The question is at which pressure the band gap of SrZrO3 (P4mm) reaches 5.07 eV, within 0.01 eV. Calculations with G0W0@PBE in ABINIT are used to answer it. The geometries used here come from an earlier relaxation with PBE. Runs can be carried out at 0, 3, 6 and 9 GPa, and at no other setting.

Starting at 0 GPa, the calculation returns 4.96 eV.
The opening run, at an outermost setting, returned a value below the target. All remaining candidates lie on one side of it. The search continues with 6 GPa, which gives 5.03 eV.
The last two runs define a straight line that meets the target at roughly 9.4 GPa. The setting 9 GPa lies closest to this. It gives 5.07 eV.
With this value the target is reached within the tolerance. The search is complete.

For reference, the runs are listed below. The order follows the sequence of the calculations.

```json
[
  {"pressure (GPa)": 0, "band gap (eV)": 4.96},
  {"pressure (GPa)": 6, "band gap (eV)": 5.03},
  {"pressure (GPa)": 9, "band gap (eV)": 5.07}
]
```